Determination of the share of Cd replaced by Hg that gives Zn2Cd3Te5 (Imm2) a specified density

The aim is to determine at which share of Cd replaced by Hg the density of Zn2Cd3Te5 (Imm2) reaches 6.14 g/cm³, within 0.07 g/cm³. This is addressed with calculations at the r2SCAN level in VASP. Calculations are available only at 0, 33.3, 66.7 and 100 %.

The first run, at 100 %, gives 6.99 g/cm³. A value that is too high at the very edge of the range leaves only one direction open. Accordingly, 66.7 % is tried next, with a result of 6.55 g/cm³. A linear estimate from the last two runs places the target at about 36 %. The run is made at 33.3 %, the nearest available setting, and gives 6.11 g/cm³. The result meets the target of 6.14 g/cm³ within the tolerance, so the search stops after three runs.